Among 9 iridium-doped crystals, one is sought whose gap between filled and empty levels equals 1.72 eV to within 0.06 eV. Calculations with HSE06 in the unnamed plane-wave code are made for a single candidate at a time. The change in volume per atom of each candidate is known from earlier calculations and is listed below.

| candidate | crystal structure | defect | change in volume (%) |
|---|---|---|---|
| Al2O3 | R-3c | Ir-doped, cell of 40 atoms | 2.0 |
| SiO2 | P3_221 | Ir-doped, cell of 27 atoms | 2.6 |
| GaSb | zinc blende | Ir-doped, cell of 32 atoms | −0.4 |
| ZrO2 | P4_2/nmc | Ir-doped, cell of 48 atoms | 0.7 |
| LiLa2FeO6 | R-3 | Ir-doped, cell of 40 atoms | 2.1 |
| CdS | zinc blende | Ir-doped, cell of 32 atoms | −1.3 |
| Si2N2O | Cmc2_1 | Ir-doped, cell of 60 atoms | 1.1 |
| HfO2 | P4_2/nmc | Ir-doped, cell of 24 atoms | 1.5 |
| SnS | Pnma | Ir-doped, cell of 32 atoms | −1.0 |

Among iridium-doped crystals, a larger change in volume per atom has mostly gone with a larger gap between filled and empty levels in earlier results. This trend is used to choose which candidate to try.

First to be calculated is Ir-doped HfO2, with a gap between filled and empty levels of 2.31 eV. Since the result is above the target, Ir-doped ZrO2 is chosen next for its smaller change in volume per atom of 0.7 %. Its result is 2.26 eV. This is too high, so a crystal with a smaller change in volume per atom comes next: Ir-doped GaSb, whose change in volume per atom is −0.4 %. It gives 0.00 eV. The search ends without a match. Judging by the results so far and the rule used to guide the search, the sought crystal should have a change in volume per atom between −0.4 % and 0.7 %, yet none of the untried candidates falls within that range. The closest result was that of Ir-doped ZrO2, at 2.26 eV.